The question for Sr3HfMn2O9 (P4/mmm) is this: at which biaxial strain in the (001) plane does its mean nearest-neighbour distance come to 2.0342 Å, within 0.0020 Å? Calculations with PBEsol in VASP will tell us. The calculations, however, can be carried out only at -2.25, -1.5, -0.75 and 0 %, so any answer has to come from among these settings.

We begin at 0 %, where the calculation yields 2.0674 Å. We know that stretching a crystal usually moves its atoms apart. With the current value too high, this points us toward -1.5 %, and the run there gives 2.0425 Å.

A straight line through the last two runs reaches the target at about -2.00 %. The nearest available setting is -2.25 %, which gives 2.0342 Å. The result therefore lies close enough to the target of 2.0342 Å, and we stop after three runs.